## Finding a target Drude plasma energy within crystals of space group P3m1 that contain antimony

Here I try to find, out of 11 crystals of space group P3m1 that contain antimony, one whose Drude plasma energy is 6.9 eV within 0.1 eV. Each candidate is calculated separately with r2SCAN in the unnamed plane-wave code.

From earlier calculations, I already have the volume per atom for every candidate:

```
candidate,volume per atom (Å³)
Ga2SbAsN2,17.22
NiAuSnSb,19.90
AuPdSnSb,21.78
AgPdSnSb,22.09
InAu2SnSb,24.46
CuPd2Sb,16.97
AuPd2SnSb,19.81
InAu2PdSb,21.70
Ag2AuSb,19.95
InAgAu2Sb,22.54
CuPdSnSb,19.62
```

My choice was guided by earlier results for crystals of space group P3m1 that contain antimony. In these, a larger volume per atom mostly comes with a higher Drude plasma energy.

My first calculation is for CuPd2Sb and gives 4.9 eV. That is too low, so I take a crystal with a larger volume per atom next: Ag2AuSb, with 19.95 Å³. It gives 8.3 eV. Too high, so next comes Ga2SbAsN2 with a smaller volume per atom of 17.22 Å³, giving 3.0 eV. A linear estimate from the last two results points to a volume per atom near 19.23 Å³. The closest remaining candidate is CuPdSnSb, at 19.62 Å³, which gives 6.9 eV. So this crystal is the one I was looking for, found after four runs.